### Screening crystals of space group P2_1/c by formation energy

Goal: a formation energy of −1.19 eV/atom, to within 0.10 eV/atom. The candidates are 13 crystals of space group P2_1/c. PBE calculations in VASP are run for one at a time.

We start from earlier calculations. They give the following volume per atom for the candidates.

| candidate | volume per atom (Å³) |
|---|---|
| RhRuO4 | 10.65 |
| CrFe2P12 | 14.94 |
| HfCrFeSn2 | 18.04 |
| Na2CuSi2O6 | 13.49 |
| La2Co3Si2 | 18.39 |
| CoAs2P2 | 16.27 |
| TaAsO | 15.77 |
| TiWO4 | 11.15 |
| HfTaO4 | 12.39 |
| ZnCuS4 | 17.22 |
| NaSb | 30.37 |
| YNbO4 | 13.34 |
| NiPdGe2 | 15.29 |

The choice is guided by earlier results. In crystals of space group P2_1/c, a larger volume per atom mostly comes with a higher formation energy.

First up: La2Co3Si2, with a formation energy of −0.52 eV/atom. The value is above the target. Next is TaAsO, with a smaller volume per atom of 15.77 Å³. It gives −1.24 eV/atom. The result matches −1.19 eV/atom within the tolerance. The search among the crystals stops here.